A crystal with a band gap of 0.5 eV, within a tolerance of 0.1 eV, is sought among 13 crystals of space group C2. Calculations are performed one crystal at a time, with r2SCAN in GPAW.

The mean atomic mass of each candidate is already known and is listed below.

| candidate | mean atomic mass (u) |
|---|---|
| WSnO5 | 55 |
| Ge7Pb5 | 129 |
| SiSn3O8 | 43 |
| HfTiSi2Ge2 | 71 |
| In2CuAgTe2Se2 | 102 |
| CaMgHN | 20 |
| Sn2SeS3 | 69 |
| SiGeS2O2 | 33 |
| TaVP2 | 73 |
| Zr3HfSe4S4 | 75 |
| Ta2AsPO10 | 45 |
| Ta3Si5Ge | 84 |
| Hf3Si3P8 | 62 |

The choice of candidates is guided by earlier results for crystals of space group C2, in which a higher mean atomic mass mostly goes with a smaller band gap.

Ta3Si5Ge was calculated first and yielded 0.0 eV. Being below the target, the result points to a lower mean atomic mass. For Zr3HfSe4S4 (mean atomic mass 75 u), the calculation gave 0.5 eV. The result lies within the tolerance, and the crystal is taken as the one that was looked for.